### Identification of a crystal with the required transverse speed of sound among crystals that contain cadmium

Sought is the crystal among 9 crystals that contain cadmium with a transverse speed of sound of 1.875 km/s, within 0.040 km/s. The transverse speed of sound is calculated one candidate at a time with MACE-MPA-0 in MACE.

The following table gives the mean atomic mass of each candidate, known in advance.

| candidate | mean atomic mass (u) |
|---|---|
| Cd3Ni2AgPtSn3 (Pm) | 111 |
| Zn2Cd2Te2SeS (Pmm2) | 90 |
| AlIn3Cd2O8 (R-3m) | 52 |
| Zn2CdO3 (P3m1) | 49 |
| Zn2Cd2GeSnO8 (Pmm2) | 48 |
| Cd2AgCCl (P4/mmm) | 76 |
| MgCr4CdSe8 (F-43m) | 70 |
| Mg3Cd3SeS5 (P31m) | 54 |
| CdHgTeSe (P3m1) | 130 |

For crystals that contain cadmium, earlier calculations indicate that the transverse speed of sound is mostly lower where the mean atomic mass is higher. Candidates are selected with this in mind. The search starts with Mg3Cd3SeS5, for which 2.025 km/s is obtained. This is too high, so a crystal with a higher mean atomic mass is taken next: Cd2AgCCl, with 76 u. It gives 1.858 km/s. This matches 1.875 km/s within the tolerance, so the search is concluded with this crystal.